A crystal with the wanted defect formation energy among cadmium vacancies in crystals that contain sulfur

Goal: find which of 9 cadmium vacancies in crystals that contain sulfur has a defect formation energy of 4.46 eV, within 0.04 eV. Candidates are calculated one at a time with r2SCAN in the unnamed plane-wave code.

Earlier calculations have already provided the maximum shift of a host atom of every candidate:

| candidate | crystal structure | defect | max. shift of a host atom (Å) |
|---|---|---|---|
| Zn3Cd2Se4S | R3m | Cd vacancy (next to 4 Se), cell of 29 atoms | 0.280 |
| Cd5TeSe2S2 | I-4m2 | Cd vacancy (next to 4 S), cell of 29 atoms | 0.192 |
| Cd4SeS3 | Pmm2 | Cd vacancy (next to 4 S), cell of 31 atoms | 0.104 |
| Cd5Se4S | Imm2 | Cd vacancy (next to 4 Se), cell of 29 atoms | 0.233 |
| ZnCd2S3 | Imm2 | Cd vacancy, cell of 29 atoms | 0.174 |
| Zn5Cd5Te8S2 | Cm | Cd vacancy (site 4 of 5), cell of 39 atoms | 0.291 |
| Cd6TeSe2S3 | Cm | Cd vacancy (site 6 of 6), cell of 35 atoms | 0.175 |
| MgZnCd2TeS3 | Pm | Cd vacancy (next to 3 S and 1 Te), cell of 31 atoms | 0.182 |
| ZnCd6Se3S4 | R3m | Cd vacancy (site 4 of 6), cell of 41 atoms | 0.135 |

Earlier results show that for cadmium vacancies in crystals that contain sulfur the maximum shift of a host atom and the defect formation energy mostly move in opposite directions: a larger maximum shift of a host atom, a lower defect formation energy. The choice follows this rule. We start with the Cd vacancy in Cd6TeSe2S3. Its defect formation energy comes out as 3.91 eV. The result is below the target, so the next candidate has a smaller maximum shift of a host atom. The Cd vacancy in Cd4SeS3, at 0.104 Å, gives 4.53 eV. This is too high, so next is a crystal with a larger maximum shift of a host atom: the Cd vacancy in ZnCd6Se3S4, with 0.135 Å. It gives 4.43 eV. The target of 4.46 eV is met, and the search ends with this crystal.